## Screening point defects in crystals that contain oxygen for a target change in volume per atom

I want to find, among 9 point defects in crystals that contain oxygen, one with a change in volume per atom of 8.779 %, within 0.300 %. I compute the candidates one after another with BEEF-vdW in VASP 6.6.1. Earlier calculations give the following distance to the site's neighbours for the candidates.

| candidate | crystal structure | defect | mean distance to neighbours (Å) |
|---|---|---|---|
| LaGaO3 | R-3c | Pb-doped, cell of 40 atoms | 2.276 |
| SiO2 | P3_221 | Pd-doped, cell of 54 atoms | 1.939 |
| Ba3SiO5 | I4/mcm | Se-doped, cell of 36 atoms | 2.253 |
| SnO2 | Pbcn | Br-doped, cell of 24 atoms | 2.558 |
| GaInO3 | P6_3/mmc | Ni-doped, cell of 40 atoms | 1.954 |
| LiTaO3 | R3c | 12.5% Ga | 2.008 |
| TiO2 | I4_1/amd | Ge-doped, cell of 54 atoms | 1.927 |
| Y2Si2O7 | C2/m | Sc-doped, cell of 33 atoms | 2.154 |
| SrTiO3 | I4/mcm | Pb-doped, cell of 40 atoms | 2.139 |

Guide for the search: among point defects in crystals that contain oxygen, earlier results show that a larger distance to the site's neighbours mostly comes with a larger change in volume per atom.

Run 1: Sc-doped Y2Si2O7, with a change in volume per atom of −2.212 %. The value is below the target. I move to Br-doped SnO2, whose distance to the site's neighbours is larger (2.558 Å), and obtain 8.681 %. That matches the target of 8.779 % within the tolerance, and I stop after two runs.